The aim of this search is to find the strain along [1-100] under uniaxial stress at which the density of AlGaSbAs (P3m1) reaches 4.623 g/cm³, within 0.004 g/cm³. Each run is a PET-MAD-S 1.6 calculation in UPET. Calculations are possible at 0, +1.2, +2.4 and +3.6 %. Settings in between these values are not covered.

The first run, at 0 %, gives 4.657 g/cm³.

A result that is too high can be corrected with a known relation, namely that stretching a crystal usually lowers its density. Following it, the search continues at +1.2 %, which gives 4.626 g/cm³.

This value matches 4.623 g/cm³ within the tolerance, which ends the search.